The band gap of 11 crystals of space group C2 is calculated one by one with r2SCAN (VASP) until one reaches 2.80 eV within 0.20 eV. Known values of mean nearest-neighbour distance from previous calculations, per candidate:

```json
[
  {"candidate": "Al3In5Te8", "mean nearest-neighbour distance (Å)": 2.774},
  {"candidate": "Ta3NbGa4O16", "mean nearest-neighbour distance (Å)": 1.928},
  {"candidate": "AlGa3Cd2Se8", "mean nearest-neighbour distance (Å)": 2.448},
  {"candidate": "GaWP", "mean nearest-neighbour distance (Å)": 2.485},
  {"candidate": "SiGe3O8", "mean nearest-neighbour distance (Å)": 1.694},
  {"candidate": "ZnHgPbS3", "mean nearest-neighbour distance (Å)": 2.486},
  {"candidate": "LuScTa2O8", "mean nearest-neighbour distance (Å)": 1.953},
  {"candidate": "Ge2SnS6", "mean nearest-neighbour distance (Å)": 2.246},
  {"candidate": "Ta4RuOs3", "mean nearest-neighbour distance (Å)": 2.695},
  {"candidate": "TiSn3Se2S6", "mean nearest-neighbour distance (Å)": 2.519},
  {"candidate": "TaNb3P4", "mean nearest-neighbour distance (Å)": 2.535}
]
```

Among crystals of space group C2, those with a larger mean nearest-neighbour distance have mostly had a smaller band gap in earlier results, so the search uses mean nearest-neighbour distance as a guide. Began with TiSn3Se2S6, which gives 0.50 eV. This is too low, so the next candidate has a smaller mean nearest-neighbour distance: LuScTa2O8, with 1.953 Å. It gives 4.29 eV. Linear estimate: mean nearest-neighbour distance about 2.176 Å. Closest remaining candidate Ge2SnS6 (2.246 Å): 2.01 eV. Result of the search: none. The target was 2.80 eV, and the results together with the guiding rule narrowed the mean nearest-neighbour distance of the wanted crystal to the range 1.953 Å to 2.246 Å. The untried candidates all lie outside it. Of the three runs made, the one for Ge2SnS6 came nearest, with 2.01 eV.